## Finding the share of Sn replaced by Ge that gives Sn2Te (P2_1/m) a set mean nearest-neighbour distance

Task: find the share of Sn replaced by Ge at which the mean nearest-neighbour distance of Sn2Te (P2_1/m) reaches 2.6615 Å within 0.0050 Å, using r2SCAN+rVV10 calculations in the unnamed plane-wave code. The search is restricted to the settings 0, 37.5, 50, 87.5 and 100 %.

First, at 100 %, the result is 2.5115 Å. With the extreme setting the value is too low, which leaves settings on one side only. 87.5 % comes next and gives 2.5332 Å. The last two runs, joined by a straight line, point to about 14 %. At 0 %, the closest available, the result is 2.8027 Å. A straight line through the last two runs reaches the target near 46 %. The nearest available setting, 50 %, gives 2.6612 Å. The result is close enough to 2.6615 Å, so the search is complete after four runs.